Target: a density of 3.64 g/cm³, within 0.10 g/cm³. Candidates: 12 crystals of space group P-43m. Method: MACE-MPA-0 in MACE, one candidate per run.

For guidance, the mean atomic mass of each candidate is given here.

| candidate | mean atomic mass (u) |
|---|---|
| TaSi3C4 | 39.16 |
| CuBC4N4 | 17.84 |
| Al4As3P | 45.46 |
| Ga4N | 58.58 |
| CdHg3Te4 | 153.07 |
| Si4GeC3 | 27.63 |
| Ti3V5Cr16 | 51.26 |
| B4AsN3 | 20.02 |
| Y4MgP4O | 51.98 |
| B4As3P | 37.37 |
| Ga4As3P | 66.83 |
| Ni4N | 49.76 |

Within crystals of space group P-43m, earlier results indicate that the density is mostly higher where the mean atomic mass is higher. This guides which candidate comes next.

1. First calculated is CuBC4N4: 1.92 g/cm³.
2. Since the result lies below the target, Ti3V5Cr16 comes next, with a higher mean atomic mass of 51.26 u. Its value is 6.57 g/cm³.
3. Drawing a straight line through the two latest points gives a mean atomic mass near 30.20 u, so Si4GeC3 (27.63 u) is next. It gives 3.58 g/cm³.

This is the crystal the search was looking for.